# Band gap of LaAlO3 (cubic perovskite) as a function of strain along [110] under uniaxial stress

Task: find the strain along [110] under uniaxial stress that brings the band gap of LaAlO3 (cubic perovskite) to 3.671 eV (tolerance 0.020 eV). Method: r2SCAN, program: the unnamed code. Admissible settings: 0, +1, +2 and +3 %. No intermediate values can be computed.

At 0 %, the first run yields 4.018 eV. The first run lies at a limit of the range, and its result is too high. Only one direction is left. The run at +2 % gives 3.788 eV. A straight line through the last two runs reaches the target at about +3.0 %. The nearest available setting is +3 %, which gives 3.670 eV. The deviation from the target 3.671 eV is within the tolerance. The search ends here.

All runs are summarised below, in the order of execution.

```
strain (%)  band gap (eV)
0                   4.018
2                   3.788
3                   3.670
```